Using SevenNet-l3i5+D3(BJ) in SevenNet, we search for the share of Zn replaced by Mg at which the lattice parameter c of Zn5CdTe6 (Cm) equals 7.232 Å, give or take 0.010 Å. Calculations are available only at 0, 20, 60, 80 and 100 %, so the answer has to be one of these settings.

A first calculation at 100 % yields 7.408 Å. The first run used a setting at the end of the available range, and its result was too high. Only settings on one side therefore remain, and the next to try is 80 %, which gives 7.367 Å. A linear estimate based on the last two results gives about 14 %. The closest setting available is 20 %, and there the result is 7.237 Å. This lies within the tolerance, so 7.232 Å counts as reached after three runs in total.